The maximum zone-centre phonon frequency without LO shift of crystals of space group C2/m that contain sulfur and a search for a target value

The question is which of 11 crystals of space group C2/m that contain sulfur has a maximum zone-centre phonon frequency without LO shift of 234.46 cm⁻¹, within 5.00 cm⁻¹. The maximum zone-centre phonon frequency without LO shift is calculated for one candidate at a time, with PET-MAD-S 1.6+D3(BJ) in UPET.

The following table gives one known value per candidate, the mean atomic mass.

| candidate | mean atomic mass (u) |
|---|---|
| Nb2Sn3S10 | 57.5 |
| Bi6Te3Se4S2 | 134.4 |
| TiSn2S6 | 53.1 |
| NaIn2AgS4 | 61.1 |
| Sb4Te3S3 | 96.6 |
| Hf3Se2S4 | 91.3 |
| PtSnSe2S2 | 89.3 |
| Bi4Te3S3 | 131.5 |
| PtSnS4 | 73.7 |
| InS | 73.4 |
| Zr2Hf3S10 | 69.2 |

Among crystals of space group C2/m that contain sulfur, a higher mean atomic mass mostly goes with a lower maximum zone-centre phonon frequency without LO shift. Earlier results show this. We use it to choose the next candidate. PtSnSe2S2 is the first candidate. It gives a maximum zone-centre phonon frequency without LO shift of 321.59 cm⁻¹. This result is too high. A crystal with a higher mean atomic mass is tried next. That is Bi6Te3Se4S2, with a mean atomic mass of 134.4 u. It gives 223.48 cm⁻¹. A linear estimate from the last two results points to a mean atomic mass of about 129.4 u. The closest remaining candidate is Bi4Te3S3, with 131.5 u. Its result is 237.68 cm⁻¹. This crystal meets the target within the tolerance. No further candidates are needed.